The question is at which strain along [0001] under uniaxial stress the density of AlFe2BiO6 (R3) reaches 6.864 g/cm³, within 0.010 g/cm³. Calculations with PBEsol in VASP 6.6.1 answer it. Calculations are available only at -3, -1.5, 0, +1.5 and +3 %.

We begin with a run at 0 %. This gives 6.815 g/cm³. The last value was too low. It is known that stretching a crystal usually lowers its density. We therefore try -1.5 %. With this setting the result is 6.865 g/cm³. This value is close enough to 6.864 g/cm³. The search ends after two runs. Exactly 6.864 g/cm³ would lie at about -1.47 %. This follows from interpolating between the runs.